Screening crystals of space group P3m1 by density

The aim was to find, among 12 crystals of space group P3m1, one whose density is 4.21 g/cm³ to within 0.30 g/cm³, calculating candidates one after another with PET-OMat-S in UPET 0.3.1.

The candidates and their known mean atomic mass are as follows.

| candidate | mean atomic mass (u) |
|---|---|
| AlGa2As3 | 65.20 |
| Sn3TeSeS | 99.13 |
| Mg2SeS | 39.91 |
| VW2CN2 | 76.44 |
| Zr2Si3C5 | 32.68 |
| LaScO3 | 46.37 |
| Ta2Nb2C3N | 74.72 |
| Ge11C | 67.58 |
| Al3Ga3PN5 | 32.59 |
| Ag2RhIr | 127.72 |
| Ga2InBi2P | 117.20 |
| Zr3Hf2NbN6 | 67.30 |

Among crystals of space group P3m1, a higher mean atomic mass has mostly gone with a higher density in earlier results, and this guides which candidate to try. For Ta2Nb2C3N, the first candidate, the density is 11.10 g/cm³. This is too high, so we turned to a crystal with a lower mean atomic mass: Zr2Si3C5, whose mean atomic mass is 32.68 u, gives 4.22 g/cm³. This lies within the tolerance around the target of 4.21 g/cm³, so this crystal is the one sought, found after two runs.